Calculations with PBEsol in the unnamed plane-wave code are used to determine the share of Sn replaced by Pb at which the Young's modulus of CoSn2 (I4/mcm) comes to 107.63 GPa, within a tolerance of 2.00 GPa. In answering it, we can draw only on calculations at 25, 50, 75 and 100 %, the settings at which runs are possible.

At 50 %, the initial run gives a value of 122.66 GPa. Because the value exceeds the target and one point alone does not reveal the trend, we add a run at 100 %, which yields 96.72 GPa. Drawing a straight line through the two latest results, we expect the target near 79 %. We therefore run at 75 %, the closest setting available, and obtain 108.25 GPa. That is within the tolerance around the target of 107.63 GPa, which brings the search to an end.